This section determines the strain along [0001] under uniaxial stress for which In3NiPd (P3m1) has a density of 9.193 g/cm³, with a tolerance of 0.006 g/cm³. The calculations were done with UPET at the PET-OMAD-S level. Settings other than -1.5, -0.75, 0, +0.75 and +1.5 % cannot be run.

The first run, at +1.5 %, gives 9.074 g/cm³. The current result is too low. Since stretching a crystal usually lowers its density, the next run uses 0 %, on the side this indicates. It gives 9.130 g/cm³.

A straight line through the last two points meets the target at about -1.69 %, so the next run is at -1.5 %, the nearest available setting. It gives 9.190 g/cm³. The result is within the tolerance, so no further runs are needed. Total: three runs.